This search aims to identify, among 11 crystals with the Heusler structure, one whose density equals 9.9 g/cm³ within 0.2 g/cm³. The density of each candidate is computed individually with PET-OMat-S in UPET.

For all candidates, the mean atomic mass is available beforehand, as listed below.

| candidate | mean atomic mass (u) |
|---|---|
| MnFe2Ge | 60 |
| LuInAg2 | 126 |
| CuHg2Sn | 146 |
| Cr2GaCo | 58 |
| Ni2AgSn | 86 |
| Eu2CdHg | 154 |
| TiNi2Ag | 68 |
| Ti2MnOs | 85 |
| NaLi2Pb | 61 |
| Zr2MnAl | 66 |
| ScGaPt2 | 126 |

Earlier results show a trend for crystals with the Heusler structure: those with a higher mean atomic mass mostly have a higher density. Candidates are chosen with this in mind.

The first crystal taken up is ScGaPt2, and its density is found to be 12.7 g/cm³. As the value is too high, a candidate with a lower mean atomic mass is selected, namely Ti2MnOs, with 85 u. Its result is 10.0 g/cm³. The result matches the target of 9.9 g/cm³ within the tolerance, so this crystal is the one sought, found after two runs.